Which of 16 crystals that contain gallium has an effective hole mass of 0.648 mₑ, within 0.020 mₑ? I calculate the effective hole mass with MS2 in GPAW 26.7.0, one candidate at a time. Earlier calculations give the band gap of each candidate, listed in the table below.

```json
[
  {"candidate": "TaGaPt", "structure": "half-Heusler", "band gap (eV)": 1.018},
  {"candidate": "AlGaAg2Te4", "structure": "I-4", "band gap (eV)": 1.037},
  {"candidate": "GaIn2BP4", "structure": "P-4m2", "band gap (eV)": 0.881},
  {"candidate": "GaAs", "structure": "zinc blende", "band gap (eV)": 0.851},
  {"candidate": "Ga2CS", "structure": "R3m", "band gap (eV)": 1.087},
  {"candidate": "GaBN2", "structure": "R3m", "band gap (eV)": 2.933},
  {"candidate": "GaBN2", "structure": "P3m1", "band gap (eV)": 3.130},
  {"candidate": "GaIn2AsP2", "structure": "Imm2", "band gap (eV)": 0.943},
  {"candidate": "GaSb", "structure": "zinc blende", "band gap (eV)": 0.427},
  {"candidate": "GaAlP2", "structure": "P3m1", "band gap (eV)": 1.961},
  {"candidate": "AlGa2P3", "structure": "I-4m2", "band gap (eV)": 1.963},
  {"candidate": "AlGaAg2S4", "structure": "I-4", "band gap (eV)": 1.800},
  {"candidate": "ScAl2GaN4", "structure": "P4mm", "band gap (eV)": 1.138},
  {"candidate": "GaBP2", "structure": "P-4m2", "band gap (eV)": 0.747},
  {"candidate": "GaP", "structure": "zinc blende", "band gap (eV)": 1.954},
  {"candidate": "AlGaInAsP2", "structure": "Pmm2", "band gap (eV)": 1.682}
]
```

For crystals that contain gallium, earlier results suggest that the effective hole mass is mostly larger where the band gap is larger. I let this guide the search. I begin the search with GaSb and obtain an effective hole mass of 0.062 mₑ. The value falls short of the target, so I move to GaBN2 (R3m), whose band gap of 2.933 eV is larger. The calculation gives 0.549 mₑ. Since the value is too low, I choose a crystal with a larger band gap, namely GaBN2 (P3m1) at 3.130 eV. Its result is 0.654 mₑ. This candidate is the one I wanted, found after three runs.